CaAg2S2 (P-3m1): adjusting the pressure to reach a given mean nearest-neighbour distance

In this exercise we ask at which pressure the mean nearest-neighbour distance of CaAg2S2 (P-3m1) reaches 2.579 Å, within 0.007 Å. We answer the question with PBEsol calculations in VASP. The set of possible settings is fixed: runs can be made at 0, 5, 10 and 20 GPa, but not at any other value.

At 0 GPa, where we start, the calculation gives 2.634 Å. Our current result is too high, and we know that pressure usually brings the atoms closer together. This tells us which side of the range to search, and the next run, with 10 GPa, gives 2.543 Å. A straight line through the last two runs reaches the target at about 6.0 GPa. The nearest available setting is 5 GPa, and it gives 2.582 Å. Since the value now falls within the tolerance, no further runs are needed, and the search finishes after three runs.